Here the task is to tune the biaxial strain in the (001) plane until the volume per atom of Al4SbAs3 (P-43m) is 24.40 Å³, within 0.03 Å³. The runs are done with PBEsol in GPAW. You can only run the calculation at the following settings: 0, +0.75, +1.5 and +2.25 %.

Starting at +1.5 %, we obtain 24.77 Å³.
The current value is too high. We know that stretching a crystal usually gives it more volume. That points to 0 % as the next setting, and it gives 24.42 Å³.
That meets the target of 24.40 Å³ within the tolerance, and the search ends.